The target is a lattice parameter a of 4.02 Å for Ba2NbSnO6 (P4/mmm), within 0.01 Å. The setting to vary is the pressure. Each run uses r2SCAN in VASP. The choice of setting is limited to 0, 5, 10 and 15 GPa.

We begin at 10 GPa and get 4.04 Å.

So far the value is too high. Since pressure usually shortens the lattice parameters, we move to 15 GPa. The result is 4.01 Å.

This is within the tolerance. The search ends.

Between the runs, the value would be exactly 4.02 Å at about 13.33 GPa.